### Screening lead-doped crystals for a target substitution energy

Among 10 lead-doped crystals, we look for one with a substitution energy within 0.10 eV of 0.84 eV. Calculations with PBE in the unnamed code are run for one candidate at a time.

The table below lists the distance to the site's neighbours of every candidate, taken from earlier calculations.

| candidate | crystal structure | defect | mean distance to neighbours (Å) |
|---|---|---|---|
| ZrTiInN | P-6m2 | Pb-doped, cell of 32 atoms | 3.11 |
| Co2NiS4 | I4_1/amd | Pb-doped, cell of 28 atoms | 2.62 |
| Al4In4Sb3AsP4 | R3m | Pb-doped, cell of 32 atoms | 2.79 |
| Ba2NaCu2AgO4 | P-1 | Pb-doped, cell of 30 atoms | 2.37 |
| Sc3GaO6 | R-3 | Pb-doped, cell of 40 atoms | 2.32 |
| InCuSe2 | P-4m2 | Pb-doped, cell of 32 atoms | 2.86 |
| GaInTe2 | – | Pb-doped, sheet, cell of 36 atoms | 3.04 |
| AlGa5N6 | P3m1 | Pb-doped, cell of 48 atoms | 2.22 |
| AlGaW2B2 | Amm2 | Pb-doped, cell of 30 atoms | 2.58 |
| TaWMoN3 | R3 | Pb-doped, +0.75% biaxial strain in the (0001) plane, cell of 24 atoms | 2.46 |

The choice is guided by earlier results for lead-doped crystals, in which a larger distance to the site's neighbours mostly comes with a lower substitution energy.

First, Pb-doped ZrTiInN is calculated. The result is 0.57 eV.

The value falls short of the target, which points to a crystal with a smaller distance to the site's neighbours. Pb-doped GaInTe2 has 3.04 Å, and its calculation gives 0.86 eV.

Its value matches the target of 0.84 eV within the tolerance, and the search stops after two runs.